### Finding the biaxial strain in the (010) plane at which Ga3InSb2As2 (Amm2) reaches a target density

Using VASP with r2SCAN, the search determines the biaxial strain in the (010) plane at which the density of Ga3InSb2As2 (Amm2) equals 5.247 g/cm³, within a tolerance of 0.020 g/cm³. No runs can be made between the listed settings, which are 0, +1.5, +3 and +4.5 %.

Starting at 0 %, the workflow obtains 5.463 g/cm³.

It is known that stretching a crystal usually lowers its density. With the value so far too high, the workflow continues on the side this indicates and calculates +3 %, which yields 5.238 g/cm³.

This meets the target within the allowed tolerance, and the search ends with two runs in total.